Candidates from 13 crystals of two elements are calculated one by one with PET-MAD-S 1.6 in UPET 0.3.1 until one has a c-axis lattice thermal conductivity at 300 K of 21.05 W/(m K) within 4.00 W/(m K). Known values of mean atomic mass for the candidates are given below.

| candidate | mean atomic mass (u) |
|---|---|
| SiGe (R-3m) | 50.4 |
| Na2O (rutile) | 20.7 |
| Si2Sn (I4_1/amd) | 58.3 |
| Si7Sn (R3m) | 39.4 |
| Si2Ge (I-4m2) | 42.9 |
| GeTe (R3m) | 100.1 |
| AlSb (P4_2/mnm) | 74.4 |
| SiO2 (rutile) | 20.0 |
| AlP (P4_2/mnm) | 29.0 |
| La2O3 (R-3c) | 65.2 |
| MgO (wurtzite) | 20.2 |
| SiSn (R-3m) | 73.4 |
| CaSe (P6_3/mmc) | 59.5 |

For crystals of two elements, earlier results indicate that the c-axis lattice thermal conductivity at 300 K is mostly lower where the mean atomic mass is higher. This guides the choice.

1. The search begins with SiSn, with a c-axis lattice thermal conductivity at 300 K of 10.43 W/(m K).
2. Being too low, the result calls for a lower mean atomic mass. La2O3, with 65.2 u, gives 5.05 W/(m K).
3. La2O3 moved away from the target despite the rule of thumb, showing that the mean atomic mass does not decide alone. The search continues. Being too low, the result calls for a lower mean atomic mass. Si2Sn, with 58.3 u, gives 31.64 W/(m K).
4. A straight line through the last two points gives a mean atomic mass of about 61.0 u. We take CaSe, whose mean atomic mass of 59.5 u is nearest among those left, and obtain 19.68 W/(m K).

It is thus the crystal sought, identified after four runs.